Finding a crystal with a specified defect formation energy among point defects in crystals that contain vanadium

This search looks for a defect formation energy of 1.5 eV, within 0.3 eV, among 8 point defects in crystals that contain vanadium. Each candidate is calculated in turn with r2SCAN in VASP 6.6.1. Earlier calculations give the maximum shift of a host atom of each candidate, as listed below.

| candidate | crystal structure | defect | max. shift of a host atom (Å) |
|---|---|---|---|
| VMo3N4 | P-3m1 | N vacancy (next to 6 Mo), cell of 31 atoms | 0.06 |
| TaNb2VO8 | Cmm2 | O vacancy (site 2 of 4), cell of 23 atoms | 0.16 |
| TaVC | P3m1 | Ta-on-V antisite, cell of 27 atoms | 0.03 |
| Ti5V3Si8 | Cmmm | Ti vacancy (site 1 of 3), cell of 31 atoms | 0.13 |
| V | bcc | V vacancy, cell of 31 atoms | 0.17 |
| V3Ir | Pm-3n | V-on-Ir antisite, cell of 32 atoms | 0.02 |
| TaNbVC3 | P3m1 | C interstitial, cell of 25 atoms | 0.47 |
| YV2InO8 | I-4 | V vacancy (site 2 of 2), cell of 23 atoms | 0.32 |

Earlier results for point defects in crystals that contain vanadium show that a larger maximum shift of a host atom mostly goes with a higher defect formation energy. This trend guides the choice of candidates.

1. The first candidate is the C interstitial in TaNbVC3. Its defect formation energy comes out as 3.6 eV.
2. The value lies above the target, so we move to a smaller maximum shift of a host atom. The V vacancy in YV2InO8 has 0.32 Å and gives 15.9 eV.
3. Contrary to the trend, the V vacancy in YV2InO8 takes us further from the target. This shows that the maximum shift of a host atom does not decide everything. We continue. Since the value is above the target, we try the V-on-Ir antisite in V3Ir, with a smaller maximum shift of a host atom of 0.02 Å. This gives -0.3 eV.
4. A linear estimate from the last two results suggests a maximum shift of a host atom near 0.05 Å. The closest remaining candidate is the N vacancy in VMo3N4, with 0.06 Å. Its result is 1.7 eV.

It matches 1.5 eV within the tolerance. The search ends after four runs.